At what biaxial strain in the (001) plane does the strain normal to the plane of NbW3C2N2 (Pmm2) reach 0.84 %, within 0.10 %? We answer this with PBEsol calculations in VASP. Pick from -2, -1, +1 and +2 %. Those are the only settings we can run.

Our first setting is +1 %. It gives -0.53 %. The last value was too low. Since a crystal that is stretched in a plane usually gets thinner across it, the right move is toward -2 %. The result there is 1.17 %.

The linear estimate from the last two runs is about -1.4 %. The nearest setting is -1 %. There we get 0.56 %. The settings -2 % and -1 % are neighbours, and the target of 0.84 % lies between their results. Neither result is within the tolerance, though. The closest is -1 %, with 0.56 %. A straight line between the two results reaches the target at about -1.5 %.